# The Debye temperature of crystals that contain strontium and a search for a target value

There are 13 crystals that contain strontium to choose from, and the one wanted has a Debye temperature of 436 K, to within 10 K. Its Debye temperature is found by calculations with SevenNet-l3i5 in SevenNet, done for one candidate after another.

The volume per atom of each candidate is already known from earlier calculations and is listed in the table below.

```
candidate   structure  volume per atom (Å³)
BaSrZrTiO6       Pmm2                  14.1
BaSrCl2F2        Imma                  22.5
BaSr2Ru3O9       Cmmm                  12.9
BaSrTiSnO6        I-4                  13.5
Sr3Si2P4         C2/c                  25.2
Sr2AsF         P4/mmm                  26.5
Sr2CuAuO4        C2/m                  15.7
Sr2ZrSnO6        Pmm2                  14.4
Sr3ZrRuO7        I4mm                  14.6
Sr2NbRuO6      P4/mmm                  13.2
SrAl2GaAs        P3m1                  24.1
Sr2HfRuO6        C2/m                  13.2
Sr4InAuN2        Amm2                  25.4
```

Earlier results for crystals that contain strontium show that those with a larger volume per atom mostly have a lower value of the Debye temperature. This was used to guide the choice of candidates.

The search starts with Sr2HfRuO6, which gives 398 K.

This is too low, so the next candidate has a smaller volume per atom: BaSr2Ru3O9, with 12.9 Å³. It gives 438 K.

This is within the tolerance of the target, so this crystal is the one that was looked for.